I have 9 crystals that contain lanthanum to choose from and want one with a volume per atom of 19.23 Å³, within 0.50 Å³. The volume per atom is calculated with PET-MAD-S 1.6 in UPET, candidate by candidate.

I do not need to calculate the mean atomic mass. It is known for all candidates and listed here.

```
candidate	structure	mean atomic mass (u)
LaYMgO4	I4mm	45.16
La2Y2N3F3	Pm	55.46
La2Se3	P-3m1	102.95
LaSF	P4/nmm	63.32
LaScF6	P2/m	37.23
La4Mg3InAg8	Pm-3m	100.40
Sr2LaTaAs4	C2/m	99.35
LaAl3Cu	I4mm	56.68
LaYPt4Sn4	P4mm	148.30
```

Within crystals that contain lanthanum, the earlier data show that a higher mean atomic mass usually means a larger volume per atom. This guides which crystal I look at next.

1. The first candidate is Sr2LaTaAs4. Its volume per atom comes out as 26.33 Å³.
2. Too high, so the next candidate should have a lower mean atomic mass. I pick La2Y2N3F3, with 55.46 u, which gives 16.89 Å³.
3. A straight line through the last two results puts the target at a mean atomic mass of about 66.34 u. Of the crystals left, LaSF comes nearest, with 63.32 u, and it gives 19.12 Å³.

This crystal meets the requirement, so no further candidates need to be checked.